Which of 10 films that contain zinc has an ionisation energy of 5.76 eV, to within 0.05 eV? To answer this, the ionisation energy is calculated for individual candidates in turn, using PBEsol in SIESTA.

Values of the band gap from earlier calculations are available for all candidates and are tabulated below.

```
candidate         crystal structure                     film  band gap (eV)
Zn3Te2Se(10-10)                   –  11 Å, Se at the surface            1.7
CaZn2Sb2(11-20)               P-3m1                    4.4 Å            1.5
Mg3ZnO4(110)                      –  12 Å, Zn at the surface            1.3
ZnSe(110)               zinc blende                   12.2 Å            1.9
RbZnBr3(10-10)             P6_3/mmc                   19.1 Å            3.3
ZnCdO2(11-20)                   R3m                    5.1 Å            1.2
LiZn2CuP2(110)                    –   8 Å, Cu at the surface            0.8
MgZn2HgS4(11-20)               P3m1                    7.8 Å            2.3
Zn2SeS(11-20)                   R3m                    7.8 Å            2.4
MgZnO2(110)                  P4/mmm                   12.6 Å            1.5
```

Among films that contain zinc, a larger band gap has in earlier results mostly gone with a higher ionisation energy. The choice of candidates is guided accordingly.

The initial candidate is LiZn2CuP2(110), which gives 4.53 eV. With the result too low, a candidate with a larger band gap is selected, namely MgZn2HgS4(11-20) at 2.3 eV. It yields 5.96 eV. The linear estimate based on the last two results corresponds to a band gap of approximately 2.1 eV. The next candidate is therefore ZnSe(110), with 1.9 eV, which gives 5.75 eV. This crystal meets the target of 5.76 eV within the tolerance and is the one sought.